# The density of states near the Fermi level of crystals of two elements and the choice of a candidate

Which of 11 crystals of two elements has a density of states near the Fermi level of 0.253 states/eV per atom, within 0.020 states/eV per atom? The density of states near the Fermi level is calculated with LDA in ABINIT 10.8.3, one candidate at a time. The structures used were those relaxed previously with PBEsol, a separate method.

The mean atomic mass is already known for each candidate and is listed below.

| candidate | mean atomic mass (u) |
|---|---|
| HfN (WC type) | 96 |
| SiC (WC type) | 20 |
| NbB (Cmcm) | 52 |
| Al3Pt2 (P-3m1) | 94 |
| NiSi (P4/mmm) | 43 |
| TiB (Pnma) | 29 |
| PtBi (NiAs type) | 202 |
| PtRh (R-3m) | 149 |
| CuC6 (P6/mmm) | 19 |
| TlBi (R-3m) | 207 |
| NiSn (CsCl type) | 89 |

Earlier results for crystals of two elements show that those with a higher mean atomic mass mostly have a higher density of states near the Fermi level. This guides the choice of candidates. The first candidate is TlBi, whose density of states near the Fermi level comes out as 0.599 states/eV per atom. The value lies above the target. The next candidate has a lower mean atomic mass: PtRh, at 149 u, which gives 1.661 states/eV per atom. Contrary to expectation, the result for PtRh moved away from the target. This shows that the mean atomic mass alone is not decisive. The search proceeds. Since the result is too high, CuC6 is chosen next for its lower mean atomic mass of 19 u. The result is 0.260 states/eV per atom. This lies within the tolerance of the target, and the crystal is the one looked for. The search ends after three runs.